One candidate at a time, PBEsol calculations in the unnamed code give the transverse speed of sound of 14 crystals that contain aluminium, until one reaches 3.305 km/s within 0.050 km/s.

The table lists the volume per atom of the candidates, taken from earlier calculations.

| candidate | volume per atom (Å³) |
|---|---|
| TiAl2Rh (P3m1) | 15.2 |
| Ti2Al9Ni2Cu2 (P3m1) | 15.3 |
| Ti4AlSiN2 (P-6m2) | 12.4 |
| Al2In3P5 (Imm2) | 23.2 |
| AlGa3Bi2As2 (Cm) | 26.9 |
| TiAlCu (half-Heusler) | 15.8 |
| NbAl5Pt2 (I4/mmm) | 15.2 |
| Zr3Al3Cu2Pt (P-62m) | 16.6 |
| Al2Ga2InP5 (Imm2) | 21.2 |
| Al3Co (P6_3/mmc) | 13.8 |
| NbAlWC (P-6m2) | 13.7 |
| AlGa2InO6 (R3) | 10.1 |
| MgAl (R-3m) | 19.1 |
| GaAlP2 (R3m) | 20.3 |

In crystals that contain aluminium, earlier results link a larger volume per atom mostly to a lower transverse speed of sound. This trend guides which candidate comes next.

First, TiAlCu is calculated: 3.624 km/s.

To lower the result, MgAl is chosen for its larger volume per atom of 19.1 Å³. It gives 3.309 km/s.

This is within tolerance of the target, 3.305 km/s, so this crystal is the one sought. The search took two runs.